Calculations with LDA in CP2K 2026.2 are made one candidate at a time, to find which of 14 crystals that contain silicon has an effective electron mass of 0.531 mₑ, within 0.020 mₑ. The structures themselves come from an earlier relaxation with PBEsol. Previous calculations supply the band gap for all of the candidates, collected here.

| candidate | structure | band gap (eV) |
|---|---|---|
| Cd2SiGeO6 | R3 | 1.92 |
| Ge2SiN4 | I-42d | 2.67 |
| Cd4SiGeO8 | P3m1 | 0.89 |
| ZrSi2O6 | C222 | 4.90 |
| Si3GeSn2N8 | Pm | 2.14 |
| ZnSiN2 | Pna2_1 | 3.61 |
| Mg2SiGeO6 | R3 | 4.51 |
| Si3N2O3 | Cmc2_1 | 2.82 |
| Si5GeP8 | Cc | 0.47 |
| Si3SnO8 | R3m | 3.02 |
| Si4Ge | R3m | 0.51 |
| Si9GePb2C12 | P3m1 | 1.80 |
| Si3N4 | P31c | 4.60 |
| Si11Ge | P3m1 | 0.35 |

Guided by earlier results for crystals that contain silicon, the search relies on the finding that those with a larger band gap mostly show a larger effective electron mass.

The search starts with Si5GeP8, which gives 0.389 mₑ. To bring the value up, a crystal with a larger band gap is chosen: Si9GePb2C12, at 1.80 eV. It gives 0.542 mₑ. This is the crystal the search was looking for, found after two runs.